For MgO (rock salt), we searched for the strain along [001] under uniaxial stress at which the minimum direct gap equals 5.946 eV to within 0.010 eV, using LAK as implemented in VASP 6.6.1. Runs could be performed only at -2, -1, 0, +1 and +2 %.

At -1 %, the first calculation yields 5.991 eV. Because the value is too high and one run gives no direction, we made a second run at 0 %. This yields 5.946 eV. The result falls within the tolerance, which completes the search after two runs.